### Candidates for a given band gap among crystals of space group Amm2

It is to be found which of 9 crystals of space group Amm2 reaches a band gap of 1.87 eV to within 0.10 eV. For this, PBEsol0 calculations in VASP are run on one candidate at a time. The structures used here had been relaxed beforehand with PBE. Each candidate is listed below with its mean atomic mass, which was known beforehand.

| candidate | mean atomic mass (u) |
|---|---|
| Li8TiGeO8 | 16.9 |
| Sn2Pb4TeSeS4 | 116.8 |
| Ta3VO10 | 53.8 |
| Ta3SbO10 | 58.9 |
| Ta3NbO10 | 56.8 |
| Li8GePbO8 | 25.7 |
| Li8SiGeO8 | 15.8 |
| Ba2TiSnO6 | 53.7 |
| KNbO3 | 36.0 |

Among crystals of space group Amm2, a higher mean atomic mass has mostly been found together with a smaller band gap in earlier results. The choice of the next candidate is guided by this.

A first calculation was made for KNbO3, giving 4.18 eV.

That is too high, so the next candidate should have a higher mean atomic mass: Ta3SbO10, with a mean atomic mass of 58.9 u. It gives 5.20 eV.

The result for Ta3SbO10 moved away from the target, against the rule of thumb, so the mean atomic mass is evidently not all that counts. The search was continued. Since the result was too high, Sn2Pb4TeSeS4 was chosen next for its higher mean atomic mass of 116.8 u. A value of 1.88 eV was obtained.

Since this crystal meets the target, it is taken as the result of the search, which required three runs.